Screening crystals that contain silicon for a target volume per atom

Target: a volume per atom of 14.68 Å³, within 0.70 Å³, among 15 crystals that contain silicon. Candidates are run one by one with r2SCAN in VASP. Each candidate's mean atomic mass is known beforehand, as listed below.

```
candidate,mean atomic mass (u)
CaCoSi2O6 (C2/c),25
Ta2Mo8Si3Ge3 (C2),89
Zr10SiSb6As (P-31m),97
Si2GeSnO8 (P3m1),31
Zr2Si3C5 (P3m1),33
Nb6SiPb (Pm-3),99
Si7C (C2/m),26
TaSi4Ge4C (R3m),60
Mg2SiO4 (I-42d),20
Ti2SiPbO6 (P4mm),43
CdCu2SiTe4 (Aem2),97
Si11Sn (Cm),36
SiP2O7 (P6_3/m),20
ZrTiMo2Si8 (Pm),46
BaSi2 (Pnma),64
```

Guide for crystals that contain silicon, from earlier results: a higher mean atomic mass mostly comes with a larger volume per atom. Calculated first, CaCoSi2O6 has a volume per atom of 10.99 Å³. Too low, so next is Ti2SiPbO6, with its higher mean atomic mass (43 u). It comes out at 13.54 Å³. A linear estimate gives a mean atomic mass of about 51 u. The closest remaining candidate is ZrTiMo2Si8, at 46 u, with 14.85 Å³. The match to 14.68 Å³ identifies this crystal as the one sought. Three runs were made in all.